I search for the biaxial strain in the (001) plane that brings the band gap of Al2GaN3 (Immm) to 3.75 eV ± 0.02 eV, calculating with HSE06@PBE in GPAW. The crystal structures were relaxed beforehand with PBE. I can run calculations only at the following settings: -2, -1, 0, +1 and +2 %.

Run one, at -1 %: 3.85 eV. The value is above the target. To find the direction, I run a second point at 0 %, which gives 3.76 eV. The value is close enough to 3.75 eV, so I end the search after two runs.